# Locating the biaxial strain in the (001) plane at which Sn (diamond) attains a given volume per atom

The biaxial strain in the (001) plane at which the volume per atom of Sn (diamond) attains 34.54 Å³, within 0.03 Å³, was located by means of PBEsol calculations in GPAW. Runs are available at -1, -0.5, 0, +0.5 and +1 % and at no other settings.

An initial calculation at 0 % returned 34.69 Å³.

It is known that stretching a crystal usually gives it more volume. With the current value too high, the search moved to −0.5 %, where the result was 34.52 Å³.

With this value inside the tolerance, the search was concluded.